The question was at which pressure the band gap of Zr2HfO6 (P-3m1) reaches 3.380 eV, to within 0.005 eV. I've tried to answer it with AM05 calculations in VASP. The structures had already been relaxed with PBE before any of these calculations. We can run at 0, 2.5, 5, 7.5 and 10 GPa, but not at anything in between or beyond those.

Starting at 7.5 GPa, I obtained 3.406 eV.

Too high, then, though from one point there's no telling which way to go. I therefore did a second run at 5 GPa, which came out at 3.381 eV.

That falls within the tolerance, so no further runs were needed.